Calculations with SCAN+rVV10 in VASP are used to find the biaxial strain in the (0001) plane at which the mean nearest-neighbour distance of HfSe2 (R-3m) equals 2.6459 Å to within 0.0020 Å. Within this work, runs are possible at -3, -1.5, 0, +1.5 and +3 % and at no other settings.

First, 0 % is tried, giving 2.6580 Å. It is known that stretching a crystal usually moves its atoms apart. With the present value too high, the next run therefore uses −3 %, which yields 2.6348 Å.

Linear estimation from the last two runs gives about −1.6 %. Of the available settings, −1.5 % lies nearest, and it yields 2.6461 Å. With this value inside the tolerance, the search is complete after three runs.